Which of 15 crystals that contain gallium has an effective electron mass of 0.258 mₑ, within 0.020 mₑ? We calculate the effective electron mass for one candidate at a time, with GLLB-SC in GPAW. The crystal structures were relaxed beforehand with PBE. The band gap of every candidate is known from earlier calculations. Here they are.

```
candidate  structure  band gap (eV)
GaSbSe3           Cc           2.09
AlGaInP3        P3m1           1.82
GaAlP2        Pmc2_1           2.38
ScAlGa2O6         Cm           5.08
YGa3N4            Pc           3.05
GaInN2            Cm           1.06
Al2GaPN2        P2_1           4.21
YAl4GaN6          Cm           4.72
AlGaO3            R3           6.22
Ga2CS            R3m           1.78
ScGaN2        Pna2_1           5.22
ScGaO3           R32           6.27
Ga5SbP4         Imm2           1.00
AlGa2N3         P3m1           3.59
AlGa3As3P       Amm2           1.36
```

We choose the next candidate with a rule from earlier results. For crystals that contain gallium, the effective electron mass is mostly larger when the band gap is larger.

The search begins with AlGaO3, which gives 0.379 mₑ. This lies above the target. So we move to a smaller band gap. YAl4GaN6 has 4.72 eV and gives 0.309 mₑ. A linear estimate through the two most recent results gives a band gap of about 3.63 eV. Of the candidates still available, AlGa2N3 lies nearest at 3.59 eV, and its result is 0.216 mₑ. Linear estimate puts the band gap at about 4.10 eV, so Al2GaPN2 (4.21 eV) is next. It gives 0.263 mₑ. The result is close enough to 0.258 mₑ, and the search stops here.